For KCo2Hg9 (P6/mmm), the task is to locate the strain along [1-100] under uniaxial stress that gives a uniaxial stress of -0.286 GPa, with a tolerance of 0.050 GPa. The runs are done with PET-OMat-S in UPET. Runs exist for -2, -1, +1 and +2 % and for no other settings, so the question has to be answered on this grid.

A first calculation at -2 % yields -0.497 GPa.

Our current result is too low. We know from physics that more stretching needs more tensile stress. This points to -1 % as the next setting, and the calculation gives -0.268 GPa. Since this lies within the tolerance, no further runs are needed. In total the search took two runs.